To find the biaxial strain in the (001) plane that gives Yb2Ti2O7 (Fd-3m) a mean nearest-neighbour distance of 2.024 Å (within 0.002 Å), I ran a series of PET-OMat-S+D3(BJ) calculations in UPET 0.3.1. The set of settings is fixed at 0, +1.5, +3 and +4.5 %, and runs outside that set are not possible.

The first run, at +4.5 %, gives 2.046 Å. The value so far is too high. Since stretching a crystal usually moves its atoms apart, the next setting to try is +3 %, which gives 2.035 Å.

Fitting a straight line to the last two runs gives roughly +1.5 %. Taking the nearest available setting, +1.5 %, the result is 2.023 Å. This result is close enough to 2.024 Å, and the search ends after three runs.